**The pressure at which Ni3Cu (Cu3Au type) attains a specified volume per atom**

The volume per atom of Ni3Cu (Cu3Au type) is to be brought to 10.78 Å³, within 0.02 Å³, by adjusting the pressure. All runs use EAM in LAMMPS. Calculations are available only at the following settings: 0, 2, 4, 6 and 8 GPa.

A first calculation is made at 4 GPa, with the result 10.88 Å³. At this stage the result is too high. It is known that pressure lowers the volume per atom. The search therefore moves to 6 GPa, where the value is 10.77 Å³. The value is sufficiently close to the target of 10.78 Å³, and the search is complete after two runs. Interpolation between the calculated points gives about 5.82 GPa for a value of exactly 10.78 Å³.